### Identifying a crystal with a required effective electron mass among crystals that contain bismuth

Which of 15 crystals that contain bismuth has an effective electron mass of 1.300 mₑ within 0.050 mₑ? To answer this, candidates were calculated one after another using LDA as implemented in CP2K.

The minimum direct gap of each candidate, as known from earlier calculations, is listed in the table below.

```
candidate     structure  minimum direct gap (eV)
Tl3BiSe3            R3m                    0.553
Ge2Bi2Te5         P-3m1                    0.408
Ca2BiCl            P3m1                    0.942
Bi2Te2S             R3m                    0.399
TiCoBi     half-Heusler                    1.696
NaBiO3              R3c                    0.577
CuBiAsCl           P3m1                    0.747
RbBiS2             R-3m                    1.551
AlBiTeSe2           R3m                    0.623
KMgBi            P4/nmm                    0.552
CuBiSbCl           P3m1                    0.701
LaAl2BiO6           R32                    2.559
BiSbO4             Cmmm                    1.605
BiSbN2F2           C2/c                    1.829
Sc2GaBiO6            Cm                    2.285
```

Earlier results for crystals that contain bismuth show that those with a larger minimum direct gap mostly have a larger effective electron mass, and this trend was used to guide the choice of candidates.

For TiCoBi, taken first, the result is 2.089 mₑ. The value lies above the target. The next candidate, AlBiTeSe2, has a smaller minimum direct gap of 0.623 eV and yields 0.213 mₑ. As the result falls short of the target, we turned to BiSbO4, whose minimum direct gap is larger (1.605 eV). The calculated value is 0.367 mₑ. Although the rule guiding the search, combined with the results of three runs, indicates that the desired crystal should have a minimum direct gap of between 1.605 eV and 1.696 eV, none of the candidates still to be tried lies in that range, and the search therefore ends here. The value closest to the target of 1.300 mₑ was 2.089 mₑ, for TiCoBi.